# Tuning the formation energy of Mg3Cu5 (C222) by share of Cu replaced by Ag

The target is a formation energy of -0.09 eV/atom for Mg3Cu5 (C222), with a tolerance of 0.01 eV/atom. We vary the share of Cu replaced by Ag and compute each setting with LDA in VASP. The setup permits runs at 0, 40, 60, 80 and 100 %. No intermediate or further settings enter the calculation.

We begin with a run at 0 %. It gives -0.02 eV/atom. The value from the first run is too high. That run used an extreme setting, so the search moves to the one side left open and tries 40 %. The result is -0.07 eV/atom. A straight line through the two latest runs points to about 56 %. The closest available setting, 60 %, returns -0.12 eV/atom. No setting meets the tolerance. The results for 40 % and 60 %, which are neighbours, bracket the target of -0.09 eV/atom. We report 40 %, with -0.07 eV/atom, as the closest, and linear interpolation places the target near 48 %.